To find the biaxial strain in the (0001) plane at which Ti4C3N (R-3m) has a mean nearest-neighbour distance of 2.1560 Å, within 0.0010 Å, a series of PBE calculations was run in VASP 6.6.1. Only the settings -0.75, 0, +0.75 and +1.5 % were available for the runs.

We start at 0 %, where the calculation yields 2.1398 Å. At this point the result is too low. It is known that stretching a crystal usually moves its atoms apart. This points the search toward +0.75 %, where the value is 2.1477 Å.

A linear estimate from the last two results places the target near +1.54 %, so the next run is at +1.5 %, the closest available setting. It yields 2.1559 Å. This is within the tolerance of the target, so the search ends here.